From a set of 11 films with (11-20) faces, a crystal with an electron affinity of 1.8 eV, within 0.1 eV, is to be found. For this, AM05 calculations in SIESTA are carried out on one candidate after another. The crystal structures had been relaxed with r2SCAN beforehand. Earlier calculations provide the band gap for every candidate. These values are given in the following table.

```
candidate           crystal structure    film  band gap (eV)
Al2InPN2(11-20)                  P3m1   6.9 Å            0.6
Cd4TeS3(11-20)                   R-3m   3.9 Å            1.3
LaLuO3(11-20)                    P3m1   7.5 Å            3.2
MnZn4Se5(11-20)                   R3m   6.1 Å            0.7
CdPbTeS(11-20)                    R3m   6.3 Å            1.9
Zn2Cd3Se2S3(11-20)                R3m   6.1 Å            2.1
Cd5SeS4(11-20)                    R3m   6.2 Å            1.9
CdSnPbTe3(11-20)                 P3m1   8.8 Å            0.6
AlGa4P5(11-20)                    R3m   5.8 Å            0.5
WO3(11-20)                     P6/mmm   8.7 Å            0.6
Ti2Pt2SiGe(11-20)                 R3m  10.4 Å            0.2
```

Among films with (11-20) faces, earlier results indicate that a larger band gap mostly goes with a smaller electron affinity. The search uses this as a guide.

Beginning with MnZn4Se5(11-20), the calculation yields an electron affinity of 4.3 eV. The result lies above the target. Moving to a larger band gap, the next candidate is Zn2Cd3Se2S3(11-20) (2.1 eV), which gives 3.7 eV. To bring the result down, a candidate with a larger band gap is needed. The next calculation is for LaLuO3(11-20), with a band gap of 3.2 eV, and gives 0.7 eV. After three runs, the search ends without a crystal at the target of 1.8 eV. The results obtained and the search rule place the expected band gap between 2.1 eV and 3.2 eV, but no candidate that remains untested lies in that range. The nearest value was recorded for LaLuO3(11-20), at 0.7 eV.